The task is to find one of 11 crystals of space group Cm that contain nitrogen whose formation energy is −1.0477 eV/atom, within 0.0500 eV/atom. The formation energy is obtained from calculations with PET-OMAD-S in UPET, made for a single candidate at a time.

Earlier calculations provide the volume per atom for every candidate, as collected below.

| candidate | volume per atom (Å³) |
|---|---|
| Zr2HfN3 | 11.6 |
| HfNb5C3N3 | 11.0 |
| Sc3Al2GaN6 | 12.4 |
| Sc3AlInN5 | 10.9 |
| Al3Ga3PN5 | 12.3 |
| Al4Ga4P7N | 19.0 |
| AlGa2InAsN3 | 16.2 |
| ScAl2N3 | 11.6 |
| TaW3CN3 | 12.2 |
| Ta5VN6 | 10.9 |
| ScGaN2 | 12.4 |

In earlier results for crystals of space group Cm that contain nitrogen, the volume per atom and the formation energy have mostly risen together, so that a larger volume per atom points to a higher formation energy. This serves as a guide for the search.

We begin with Ta5VN6, for which the calculation gives −1.2763 eV/atom. Since the result falls short of the target, we turn to a larger volume per atom and take TaW3CN3, with 12.2 Å³, which gives −0.1727 eV/atom. A linear estimate through the last two points gives a volume per atom of about 11.2 Å³ for the target. The remaining candidate closest to this is HfNb5C3N3, with 11.0 Å³, and the calculation gives −1.0417 eV/atom. The value lies within the tolerance, so this is the crystal the search was meant to find.